For ZnSnO3 (R3c), we search for the biaxial strain in the (11-20) plane that gives a minimum direct gap of 11.89 eV within 0.03 eV, calculating each setting with Hartree-Fock in VASP. Each crystal structure was first relaxed with r2SCAN, and the calculations started from these geometries. Keep in mind that calculations are available only at 0, +1, +2 and +3 %, so the answer has to be one of these settings.

We start at +1 % and obtain 12.07 eV. Since the result lies above the target and a single run shows no trend, we add a run at +3 %. It gives 11.71 eV. The linear estimate through the last two runs is about +2.0 %. At +2 %, the nearest setting available, the result is 11.89 eV. The target is met within the tolerance, and the search is complete.